The aim is to identify, among 11 crystals that contain gold, one with a longitudinal speed of sound of 4.7 km/s (within 0.1 km/s), calculating candidates one after another with PET-OMat-S in UPET 0.3.1.

Listed below is the volume per atom for each candidate, as known from earlier calculations.

| candidate | structure | volume per atom (Å³) |
|---|---|---|
| Mn2NiAuSb2 | R3m | 19.755 |
| Ni5AuSn6 | R-3 | 18.403 |
| In2AuSb3 | P-3m1 | 27.385 |
| Ni3Au | Cu3Au type | 12.555 |
| In4AgAu | P4/mmm | 25.221 |
| Ga4CdAu | Pmn2_1 | 20.398 |
| In2NiAu | P2/m | 20.318 |
| AlGaAu | half-Heusler | 19.033 |
| CuAuPtRu | Pmm2 | 14.945 |
| NiAuPdSn | P3m1 | 18.622 |
| NiAu3 | Cu3Au type | 16.159 |

In earlier results for crystals that contain gold, a larger volume per atom usually came with a lower longitudinal speed of sound. Candidates were selected with this in mind.

The search opens with CuAuPtRu, whose longitudinal speed of sound comes out at 4.1 km/s.

Since the value is below the target, the next choice is Ni3Au, whose volume per atom is smaller at 12.555 Å³. The result is 4.7 km/s.

This crystal is therefore the one sought, and the search ends here.